The question is at which biaxial strain in the (001) plane the mean nearest-neighbour distance of CdF2 (rutile) reaches 2.23 Å, within 0.01 Å. I answered it with calculations using PBE in SIESTA 5.4.2. Keep in mind that calculations could only be done for -2.4, -1.2, 0, +1.2 and +2.4 %.

The first run, at 0 %, gives 2.25 Å.

The value so far is too high. Since stretching a crystal usually moves its atoms apart, the next setting to try is -1.2 %, which gave 2.23 Å.

With that, the target is met within tolerance and no further runs are needed.